I look for a substitution energy of 1.74 eV, within 0.20 eV, among 11 bismuth-doped crystals. The calculations are done with SevenNet-l3i5 in SevenNet, one crystal at a time. I start from the distance to the site's neighbours of the candidates, which is known from earlier calculations:

```
candidate	crystal structure	defect	mean distance to neighbours (Å)
Si	diamond	Bi-doped, cell of 32 atoms	2.659
TiSn3SeS7	Cm	Bi-doped, cell of 24 atoms	2.755
HfGeO4	P6_3mc	Bi-doped, cell of 36 atoms	2.148
Zn3CdSeS3	R3m	Bi-doped, cell of 32 atoms	2.748
ZrHfGe2O8	I-4	Bi-doped, cell of 24 atoms	2.137
Si5GeSnC5	P3m1	Bi-doped, cell of 48 atoms	2.255
MgTe	wurtzite	Bi-doped, −0.5% biaxial strain in the (0001) plane, cell of 36 atoms	2.864
Ta2NbWC4	P3m1	Bi-doped, cell of 32 atoms	2.452
Mg2SiO4	P-3m1	Bi-doped, cell of 42 atoms	2.134
SiC	zinc blende	Bi-doped, cell of 32 atoms	2.220
Cu2HgSnSe4	I-42m	Bi-doped, cell of 40 atoms	2.793
```

Within bismuth-doped crystals, earlier results point to a trend: the distance to the site's neighbours and the substitution energy mostly move in opposite directions. I choose the next candidate with this in mind.

Starting with Bi-doped HfGeO4, I get 3.34 eV.

The result is too high. The next candidate should have a larger distance to the site's neighbours, so I take Bi-doped Ta2NbWC4, with 2.452 Å, and obtain 6.52 eV.

This goes against the rule of thumb: Bi-doped Ta2NbWC4 takes me further from the target. So the distance to the site's neighbours is not the whole story, and I keep going. Since the value lies above the target, I choose a crystal with a larger distance to the site's neighbours. This is Bi-doped MgTe (2.864 Å), which gives 1.75 eV.

This is near enough to 1.74 eV, and I take this crystal as the one sought.